This memo covers a search through 14 films that contain cobalt for a net spin moment per atom of 1.01 μB, with a tolerance of 0.09 μB. I run PBEsol calculations in VASP 6.6.1 on one candidate at a time. Earlier calculations give the density of states near the Fermi level for each candidate, as follows.

| candidate | crystal structure | film | DOS within 0.2 eV of the Fermi level (states/eV per atom) |
|---|---|---|---|
| CoCu3(110) | Pmmm | 6.1 Å | 0.848 |
| AlCo3B2(010) | – | 11 Å, Al at the surface | 0.661 |
| ZrCo2Sn(110) | Heusler | 6.6 Å | 0.752 |
| CoNiPd(110) | I4mm | 9.2 Å | 1.248 |
| Mg3CoO4(110) | – | 12 Å, Co at the surface | 0.325 |
| MnFe2Co(110) | P4/mmm | 3.9 Å | 1.407 |
| MnFe2Co3(010) | – | 12 Å, Mn at the surface | 0.986 |
| CoCu(10-10) | P-3m1 | 6.4 Å | 0.808 |
| Co3Cu2(001) | C2/m | 7.9 Å | 1.056 |
| HfCoSi(110) | half-Heusler | 6.1 Å | 0.896 |
| MnCoP(010) | Pnma | 3.4 Å | 0.855 |
| AlCo(11-20) | R-3m | 5.4 Å | 0.999 |
| Co3Pd2Ir(100) | – | 8 Å, Ir at the surface | 1.261 |
| CoO(001) | rock salt | 10.4 Å | 1.644 |

My choice follows a trend from earlier results for films that contain cobalt: a higher density of states near the Fermi level mostly means a larger net spin moment per atom.

Starting with HfCoSi(110), I obtain a net spin moment per atom of 0.00 μB. Below the target, so next comes Co3Pd2Ir(100), whose density of states near the Fermi level is higher at 1.261 states/eV per atom. It gives 1.23 μB. A straight line through the last two points gives a target density of states near the Fermi level of roughly 1.196 states/eV per atom. Among those left, CoNiPd(110) is closest at 1.248 states/eV per atom, and its result is 0.97 μB. The result meets the target value 1.01 μB, so this is the crystal I was looking for.